## Among crystals of space group I-4: a crystal with a specified band gap

The aim is to find, among 11 crystals of space group I-4, one with a band gap of 0.76 eV, to within 0.10 eV. The band gap is calculated with LDA in Quantum ESPRESSO, one candidate at a time.

Earlier calculations give the following mean nearest-neighbour distance for each candidate.

| candidate | mean nearest-neighbour distance (Å) |
|---|---|
| AlInHgSe4 | 2.45 |
| ZnAl2Se4 | 2.39 |
| Mg2SiGeAs4 | 2.41 |
| HfSi5N8 | 1.74 |
| ZrSi5N8 | 1.75 |
| Zr2HfTiO8 | 1.96 |
| In2CdTe4 | 2.78 |
| In5As4P | 2.57 |
| TiSi5N8 | 1.74 |
| ZnAlGaSe4 | 2.40 |
| SiGeSn2O8 | 1.77 |

The choice is guided by earlier results for crystals of space group I-4: where the mean nearest-neighbour distance is larger, the band gap is mostly smaller. The first candidate is ZrSi5N8, with a band gap of 3.30 eV. Above target. Next is In5As4P, whose mean nearest-neighbour distance is larger, at 2.57 Å. It returns 0.00 eV. By a linear estimate, the target corresponds to a mean nearest-neighbour distance of about 2.38 Å. Of the remaining candidates, ZnAl2Se4 is closest at 2.39 Å. Its result is 2.19 eV. A straight line through the last two results puts the target at a mean nearest-neighbour distance of about 2.51 Å. Of those left, AlInHgSe4 comes nearest (2.45 Å) and gives 0.81 eV. This crystal is the one sought, and the search ends.